**Crystals that contain aluminium screened for a target minimum direct gap**

Which of the 17 crystals that contain aluminium reaches a minimum direct gap of 1.4 eV, within 0.2 eV? The candidates are calculated in turn with RPBE+D3, using GPAW. The crystal structures had been relaxed with PBE before these calculations. For all candidates, the mean atomic mass is known in advance:

| candidate | structure | mean atomic mass (u) |
|---|---|---|
| Al3InAs2P2 | Pmm2 | 50.94 |
| Mg2Al2O5 | P-1 | 20.29 |
| Al5GaN6 | P31m | 24.06 |
| AlGa2N3 | P6_3mc | 34.74 |
| AlGa3O6 | Cm | 33.21 |
| AlGa3S6 | Cm | 42.85 |
| Al2GaAsP2 | Imm2 | 43.43 |
| MgZnAl4O8 | F-43m | 23.26 |
| AlIn5P6 | P3m1 | 65.58 |
| Al2GaSb3 | P3m1 | 81.49 |
| AlGa3Se6 | Cm | 71.00 |
| Al3InSb4 | Pmm2 | 85.35 |
| Al2BiSb | P-4m2 | 96.18 |
| AlGa2P3 | P6_3mc | 43.23 |
| Al2O3 | C2/m | 20.39 |
| AlGa2InO6 | R3 | 37.72 |
| Al2SbAs | P-4m2 | 62.66 |

The choice is guided by earlier results for crystals that contain aluminium, which show that those with a higher mean atomic mass mostly have a smaller minimum direct gap.

We begin with Al3InSb4, which gives 0.8 eV. This is too low, so a crystal with a lower mean atomic mass is chosen next: AlGa3Se6, with a mean atomic mass of 71.00 u. It gives 0.8 eV. Too low. We move to a lower mean atomic mass and take Al2SbAs, whose mean atomic mass is 62.66 u. The result is 0.8 eV. Since the value lies below the target, Al3InAs2P2 follows, with its lower mean atomic mass of 50.94 u. It yields 1.4 eV. The result falls within the tolerance, and the search among the crystals stops here after four runs.